A screen of sheets that contain tin by ionisation energy

The runs below search 14 sheets that contain tin for one whose ionisation energy is 5.82 eV, allowing 0.06 eV either way. Each run covers one candidate and uses LDA in GPAW 26.7.0. Before these calculations, all structures were relaxed with a different method, rev-vdW-DF2. Listed below is the band gap for each candidate, known from calculations carried out earlier.

| candidate | form | band gap (eV) |
|---|---|---|
| Sn4TeSe2S | 2 layers | 0.38 |
| MnSnP2S6 | single layer | 0.94 |
| GeSnPCl | 2 layers | 1.01 |
| GeSnTe2 | single layer | 0.76 |
| Sn2PbO3 | 2 layers | 1.36 |
| GeSnBi4Te8 | 2 layers | 0.55 |
| GeSnO2 | single layer | 1.66 |
| HfSnO3 | 2 layers | 2.53 |
| PtSnS4 | 3 layers | 0.77 |
| SnAsSe3 | 2 layers | 0.42 |
| PtSnSe2S2 | 2 layers | 0.61 |
| Sn2TeSe | single layer | 0.41 |
| GeSnTeSe | 4 layers | 0.57 |
| SnTe | 2 layers | 0.20 |

Within sheets that contain tin, previous results show a link between the two properties: a larger band gap mostly means a higher ionisation energy. The next candidate is chosen with this in mind.

First, GeSnTeSe is calculated. Its ionisation energy is 4.90 eV. That is below the target. The next candidate therefore has a larger band gap: GeSnO2, at 1.66 eV, which gives 5.78 eV. With this result the search is complete. It took two runs in total.